The aim is to find the pressure at which NbMoN2 (P-3m1) has a mean nearest-neighbour distance of 2.166 Å, within 0.001 Å. The mean nearest-neighbour distance is calculated with r2SCAN in VASP 6.6.1. The available settings are restricted to 0, 5, 10 and 15 GPa.

A first calculation at 5 GPa gives 2.184 Å. So far the result is too high. It is known that pressure usually brings the atoms closer together. The next setting is therefore 10 GPa, and it yields 2.175 Å. A straight line through the two latest results gives about 15.0 GPa. The nearest setting that can be used is 15 GPa. It gives 2.166 Å. The result matches 2.166 Å within the tolerance. The search ends here.

For reference, the runs described above are listed below in order of execution.

<table>
<tr><th>pressure (GPa)</th><th>mean nearest-neighbour distance (Å)</th></tr>
<tr><td>5</td><td>2.184</td></tr>
<tr><td>10</td><td>2.175</td></tr>
<tr><td>15</td><td>2.166</td></tr>
</table>